# The biaxial strain in the (001) plane at which BaTaO3 (cubic perovskite) reaches a target mean nearest-neighbour distance

The aim was to find the biaxial strain in the (001) plane that brings the mean nearest-neighbour distance of BaTaO3 (cubic perovskite) to 2.2194 Å, within 0.0020 Å. The calculations used PET-OMat-S in UPET. The accessible settings are restricted to -3, -2, -1 and 0 %.

The starting point was -2 %, which gave 2.2029 Å. So far the result is too low. It is known that stretching a crystal usually moves its atoms apart. The search therefore moves to -1 %. There the value is 2.2186 Å. This lies within the tolerance of the target value. No further runs are needed.